The question is which share of S replaced by Se brings the lattice parameter a of LaSO (Cmce) to 13.4297 Å, within 0.0200 Å. Runs with PBEsol in VASP are used to find it. The search is restricted to 0, 25, 50, 75 and 100 %, since runs are possible at these settings alone.

The first run, at 50 %, gives 13.3253 Å.

The result lies below the target. To find the direction, a second run follows at 0 %, giving 13.1472 Å.

Following a straight line through the two latest results, the target should lie near 79 %. The run is made at 75 % and yields 13.4331 Å.

This value is within the tolerance. The search ends after three runs.